The aim is to find the biaxial strain in its plane at which the film height of NbS2 (single layer) reaches 3.08 Å, within 0.01 Å. Calculations with PBE in CP2K are used to answer this. Because the runs were restricted to 0, +1.5, +3 and +6 %, intermediate settings are not considered here.

The search begins at 0 %, where the result is 3.14 Å. Because the opening run at the extreme end of the range already produced a value above the target, the search could move in one direction only. At +3 % the result was 3.08 Å. The result is close enough to the target value of 3.08 Å, so the search ends after two runs.